This search covers 11 crystals that contain phosphorus. The target is a maximum zone-centre phonon frequency without LO shift of 355.81 cm⁻¹, within 20.00 cm⁻¹, calculated with PBEsol in VASP 6.6.1 for one candidate at a time. From earlier calculations, the candidates have the following values of bulk modulus.

```
candidate           bulk modulus (GPa)
Al4Sb3P (P-43m)                     60
GaB2SbP2 (P3m1)                    108
Al2GaP3 (Imm2)                      86
V6PN2 (P-31m)                      233
NaLi5P2 (P3m1)                      37
In5SbAs2P2 (I-4m2)                  56
InB3P4 (I-42m)                     128
AlIn2Sb2P (I-4m2)                   53
MgCuP (P4/nmm)                     101
In5P3N2 (Imm2)                      82
MoP (NiAs type)                    236
```

Within crystals that contain phosphorus, earlier data show that crystals with a higher bulk modulus mostly also have a higher maximum zone-centre phonon frequency without LO shift. This is used to direct the search. For the first candidate, MoP, the maximum zone-centre phonon frequency without LO shift is found to be 461.74 cm⁻¹. As the value is above the target, V6PN2 is tried next, having a lower bulk modulus (233 GPa). It yields 653.96 cm⁻¹. With V6PN2, the value moved the wrong way, despite the guide. The bulk modulus does not account for everything, and further candidates are calculated. Since the result is too high, MgCuP is chosen next for its lower bulk modulus of 101 GPa. The result is 343.96 cm⁻¹. This crystal fulfils the requirement. No further candidates are examined.